The task is to find the biaxial strain in the (001) plane at which the density of NaSmS2 (P4/mmm) reaches 4.467 g/cm³, within 0.010 g/cm³. This is determined by calculations with PET-OMat-S in UPET. Only the settings -2.4, -1.6, -0.8 and 0 % can be run.

The first run, at 0 %, gives 4.274 g/cm³. Stretching a crystal usually lowers its density, and the value so far is too low. The next run accordingly uses −0.8 % and yields 4.337 g/cm³.

A linear estimate from the last two points puts the target near −2.45 %. The run at −2.4 %, the closest available setting, gives 4.468 g/cm³. Result: −2.4 %, with 4.468 g/cm³. The target of 4.467 g/cm³ is met after three runs.